Which of 9 crystals of space group I4_1md has a density of 12.58 g/cm³ within 0.10 g/cm³? Candidates are calculated one at a time with MACE-MPA-0+D3(BJ) in MACE 0.3.16. The candidates and their known mean atomic mass values are as follows.

```
candidate  mean atomic mass (u)
ZrSiO4                     30.6
ZrSnO4                     45.7
GeSnO4                     42.6
TiSiO4                     23.3
Bi2TeS2                   121.9
TaAs                      127.9
TaAlO4                     45.3
NbAs                       83.9
HfSiO4                     45.1
```

Earlier results for crystals of space group I4_1md show that a higher mean atomic mass mostly goes with a higher density. This guides the choice among crystals of space group I4_1md.

First run: TiSiO4, giving 4.23 g/cm³. The last value is too low. Moving to a higher mean atomic mass, the next candidate is TaAs, with 127.9 u. It gives 12.52 g/cm³. This crystal meets the target of 12.58 g/cm³ within tolerance. The search ends after two runs.